To find the biaxial strain in the (11-20) plane at which ZnSiN2 (R3m) had a mean nearest-neighbour distance of 1.788 Å, within 0.001 Å, a series of PBEsol calculations was run in Quantum ESPRESSO. The calculations were restricted to the settings 0, +1.5, +3 and +4.5 %, and no other values were accessible.

Starting at 0 %, the first result was 1.777 Å. The result up to this point had been too low. As stretching a crystal usually moves its atoms apart, +3 % lay on the side that should correct this, and it gave 1.790 Å. The results at 0 % and +3 % bracketed the target, and a run at +1.5 %, between them, gave 1.784 Å. No setting met the tolerance. The neighbouring settings +1.5 % and +3 % bracketed the target of 1.788 Å, and the nearer result came from +3 %, at 1.790 Å. Linear interpolation between them placed the target at about +2.5 %.